The target is a surface energy of 2.89 J/m², within 0.10 J/m². There are 14 films with (10-10) faces to choose from. Each is calculated in turn with PET-MAD-S 1.6 in UPET. Earlier calculations give the mean nearest-neighbour distance of each candidate. The table lists these values.

```
candidate          crystal structure    film  mean nearest-neighbour distance (Å)
CaLi2(10-10)                P6_3/mmc  15.9 Å                               3.2475
Hg2SeS(10-10)                 P6_3mc   7.5 Å                               2.5167
HfTi2N3(10-10)                 P-3m1   5.3 Å                               1.9636
GaSe(10-10)                NiAs type   6.5 Å                               2.6451
Zr2CN(10-10)                   P-3m1   8.4 Å                               2.2587
InN(10-10)                  wurtzite  12.2 Å                               2.1088
Ti2NbAl3(10-10)                P-3m1  11.7 Å                               2.6524
Ta2NbC3(10-10)                 P-3m1   8.2 Å                               2.0820
Cs3RbI2Br2(10-10)               R-3m   7.4 Å                               3.5186
Cd3TeSe2(10-10)               P6_3mc   7.6 Å                               2.6334
La2CdPd4Pb(10-10)              P-3m1  12.1 Å                               2.8070
Ta5NbN6(10-10)                 P-62m   9.0 Å                               2.0398
AlP(10-10)                  wurtzite  13.4 Å                               2.3295
Hf2TiN3(10-10)                 P-3m1   5.5 Å                               2.0335
```

Among films with (10-10) faces, a larger mean nearest-neighbour distance mostly goes with a lower surface energy. This follows from earlier results and guides the search.

We start with La2CdPd4Pb(10-10), which gives 1.29 J/m². This is too low, so the next candidate has a smaller mean nearest-neighbour distance: Zr2CN(10-10), with 2.2587 Å. It gives 2.55 J/m². The last two results, on a straight line, put the target near 2.1107 Å in mean nearest-neighbour distance. The nearest remaining candidate, InN(10-10) (2.1088 Å), gives 1.42 J/m². For InN(10-10), the value moved away from the target. The rule of thumb fails here, and the mean nearest-neighbour distance alone does not decide the result. The search continues. Since the value is too low, we move to a smaller mean nearest-neighbour distance. The candidate is HfTi2N3(10-10) (1.9636 Å), which gives 2.92 J/m². The result is close enough to the target of 2.89 J/m². This crystal is the answer, found after four runs.